# Step by step: matching a target mean nearest-neighbour distance among crystals of space group C2 that contain arsenic

Here we search among 15 crystals of space group C2 that contain arsenic for a mean nearest-neighbour distance of 2.45 Å. A result within 0.02 Å counts as a match. We calculate the candidates one after another with r2SCAN in VASP 6.6.1.

We already know the mean atomic mass of every candidate. It is shown in the table below.

| candidate | mean atomic mass (u) |
|---|---|
| B5As2P3 | 29.7 |
| Cd2Ge2Bi2AsP | 111.7 |
| Nb4AsP3 | 67.4 |
| Ga5As2P3 | 59.1 |
| In5Sb2As3 | 104.2 |
| Mg2Ge2Sb3As | 79.3 |
| Zn4SiPb3As8 | 94.4 |
| Al8Ga2SbAs5P4 | 48.8 |
| Al2In4Sb3As3 | 91.9 |
| Zn2GePbAs4 | 88.8 |
| Al5As2P3 | 37.8 |
| Nb4As3N | 76.3 |
| B3AsO6 | 20.3 |
| Zn2SnPbSb2As2 | 106.3 |
| In5As2P3 | 81.7 |

When we choose among the candidates, a pattern from earlier results helps. In crystals of space group C2 that contain arsenic, those with a higher mean atomic mass mostly also have a larger mean nearest-neighbour distance.

First we take Al2In4Sb3As3, for which the mean nearest-neighbour distance is 2.59 Å.

Since the value exceeds the target, the next candidate should have a lower mean atomic mass. The calculation for Mg2Ge2Sb3As, whose mean atomic mass is 79.3 u, gives 2.57 Å.

To bring the value down, a crystal with a lower mean atomic mass is needed. Nb4As3N, with a mean atomic mass of 76.3 u, gives 2.46 Å.

This matches the target of 2.45 Å, so this crystal is the one we were looking for. The search took three runs.